### Choosing among crystals that contain selenium by band gap

Which crystal has a band gap of 3.284 eV, within 0.100 eV? There are 15 crystals that contain selenium to choose from. We calculate the band gap for one at a time, with HSE06 in the unnamed code.

Start with what is known. Earlier calculations give the following formation energies for the candidates.

| candidate | structure | formation energy (eV/atom) |
|---|---|---|
| AlInCu2SeS3 | P1 | -0.78 |
| Cu3AsSe3S | R3m | -0.23 |
| PdSe2 | Pa-3 | -0.28 |
| Ca5SeS4 | C2/m | -2.30 |
| GaCuSe2 | R-3m | -0.38 |
| La2NiSe4 | I4/mmm | -1.72 |
| Cu2HgSiTeSeS2 | Cm | -0.40 |
| MgAl4As4Se | R3m | -0.76 |
| Ca2GaAgSe4 | I-42m | -1.23 |
| FeCu3Se2S2 | Cmm2 | -0.30 |
| AlSe | rock salt | -0.46 |
| MgGeSe3 | R-3 | -0.56 |
| Zn6Se5S | C2/m | -0.56 |
| Al2Ag2SeS3 | C2 | -0.87 |
| In2SeS | P4/mmm | -0.43 |

What do earlier results tell us? For crystals that contain selenium, the band gap is mostly smaller when the formation energy is higher. We pick candidates with this in mind.

Start with Cu2HgSiTeSeS2. Its band gap is 1.181 eV. The value is below the target. The next candidate should have a lower formation energy. We take Ca2GaAgSe4, whose formation energy is -1.23 eV/atom. The result is 2.297 eV. Fit a straight line to the last two results. The target then lies at a formation energy of roughly -1.96 eV/atom. So we take La2NiSe4, whose formation energy is -1.72 eV/atom. It gives 1.266 eV. For La2NiSe4 the value moved the wrong way. The rule of thumb fails here. The formation energy alone does not decide the result. We continue. We are too low. A crystal with a lower formation energy should help. Ca5SeS4 has -2.30 eV/atom and gives 3.233 eV. So this is the crystal we wanted. The search took four runs.